### A target effective electron mass among crystals of three elements

Among 14 crystals of three elements, one with an effective electron mass of 0.73 mₑ is sought, within 0.02 mₑ. The candidates are calculated one by one with PBEsol+D3 in SIESTA 5.4.2. The crystal structures were relaxed with PBEsol before these calculations.

The following values of the band gap were calculated earlier. There is one per candidate.

| candidate | structure | band gap (eV) |
|---|---|---|
| Al5As3P2 | R3m | 1.22 |
| In2CdSe4 | I-4 | 0.95 |
| Sn2CO6 | C222 | 1.63 |
| CaBeO4 | P2_1/c | 2.16 |
| Li6MgF8 | Fm-3m | 8.35 |
| AlInO3 | R3c | 2.44 |
| Sn5PbC6 | P3m1 | 0.58 |
| AlB2N3 | I-4m2 | 3.02 |
| CaCdF4 | C2/m | 4.29 |
| Zn7Se6S | Imm2 | 1.53 |
| Si6SnC7 | R3m | 0.37 |
| LaGaO3 | cubic perovskite | 3.31 |
| Ge2CO6 | C222 | 3.30 |
| MgZn5O6 | P31m | 1.28 |

The choice of candidate relies on earlier results for crystals of three elements. In those results, the effective electron mass is mostly larger where the band gap is larger.

The search starts with Al5As3P2. The result is 0.32 mₑ. This is too low. So a crystal with a larger band gap is next: LaGaO3, with 3.31 eV. It gives 0.56 mₑ. The last two results, joined by a straight line, suggest a band gap of about 4.79 eV. CaCdF4 is nearest among those left, at 4.29 eV. It gives 0.52 mₑ. The result for CaCdF4 moved away from the target, against the rule of thumb. So the band gap is not all that counts. The search goes on. Since the result lies below the target, a crystal with a larger band gap is taken next: Li6MgF8, at 8.35 eV, which gives 0.72 mₑ. The search is complete after four runs. This crystal meets the target.